The goal is the strain along [100] under uniaxial stress that brings the volume per atom of CdPTe3 (C2/m) to 29.812 Å³, with a tolerance of 0.020 Å³. The runs use PBE+D3(BJ) in VASP 6.6.1. The search is limited to the settings -2.25, -1.5, -0.75 and 0 %.

Starting at -2.25 %, the calculation gives 29.559 Å³. Because stretching a crystal usually gives it more volume, a result that is too low points to -1.5 % as the next setting. That run gives 29.687 Å³. From a linear estimate on the last two points, the target lies at about -0.77 %. The run at the nearest setting, -0.75 %, gives 29.809 Å³. This lies within the tolerance of the target, so the search ends here.